# Films with (100) faces with a prescribed ionisation energy

The search covers 8 films with (100) faces, with an ionisation energy of 6.8 eV, within 0.1 eV, as the aim. One candidate at a time is calculated with LDA in CP2K. The crystal structures had been relaxed beforehand with PBEsol.

For each candidate the band gap is known from earlier calculations and appears in the following table.

```
candidate           crystal structure                     film  band gap (eV)
ScInO3(100)                      C2/m                   11.5 Å           1.94
Al2Ga2SbP2Cl3(100)                  –  10 Å, Sb at the surface           1.23
AlGa2SbAs2(100)                Pmn2_1                    8.2 Å           0.85
Al2Ga2InP5(100)                 I-4m2                    3.9 Å           1.66
Si2Ge3Sn(100)                   I-4m2          4.1 Å, H-capped           1.47
Cs2S3(100)                     Cmc2_1                   11.4 Å           1.30
Na3VO4(100)                     I-42m                    7.5 Å           1.84
CdSO4(100)                     Pmn2_1                   13.0 Å           2.75
```

Among films with (100) faces, a larger band gap has mostly come with a higher ionisation energy in earlier results, which guides the selection.

First, Al2Ga2InP5(100) is calculated, giving 5.6 eV. The result is too low, which points to a larger band gap. The next candidate is therefore CdSO4(100), with a band gap of 2.75 eV, and it gives 7.9 eV. A straight line through the two latest results suggests a band gap near 2.23 eV. The remaining crystal closest to it is ScInO3(100) (1.94 eV), with a result of 6.5 eV. No untried candidate has a band gap between 1.94 eV and 2.75 eV, the interval indicated by the results and by the rule guiding the search. The search therefore stops, with the 6.5 eV of ScInO3(100) as the nearest result.